The aim is to find which of 12 films that contain germanium has an ionisation energy of 5.6 eV, within 0.1 eV. The ionisation energy is calculated for one candidate at a time, with HSE06 in VASP. The geometries used here come from an earlier relaxation with PBEsol.

The table below lists the band gap for each candidate. The values come from earlier calculations.

```
candidate        crystal structure                    film  band gap (eV)
Si3Ge2Sn(11-20)               P3m1         8.1 Å, H-capped          1.826
Ge3Te2S(010)                    Cm                   8.1 Å          1.137
GeSnTeSe(010)                  R3m                   8.4 Å          0.987
GeS2(110)                    I-42d                   5.9 Å          3.058
Ge2Sb2Te5(010)                  Cm                   6.0 Å          0.692
MgGeAs2(110)                 I-42d                   6.3 Å          0.995
Si5Ge(100)                    Imm2         3.9 Å, H-capped          2.919
Ge2TeS(010)                     Cm                   6.0 Å          0.927
Ge3Se2O4(101)                    –  7 Å, Se at the surface          1.442
SiGeO4(001)                P-42_1m                   5.6 Å          4.730
Sc2GeS4(100)                 I-4m2                   5.2 Å          1.765
Si3GeSn2(100)                 Imm2         6.2 Å, H-capped          1.737
```

Within films that contain germanium, earlier results show a trend. Those whose band gap is larger mostly have an ionisation energy that is higher. This trend guides which candidate is taken next.

Beginning with Si3Ge2Sn(11-20), the calculated ionisation energy is 5.0 eV. Being below the target, this calls for a candidate with a larger band gap. GeS2(110), at 3.058 eV, gives 7.4 eV. Since the result is too high, Si5Ge(100) is chosen next for its smaller band gap of 2.919 eV. It yields 5.6 eV. This crystal is therefore the one that was sought.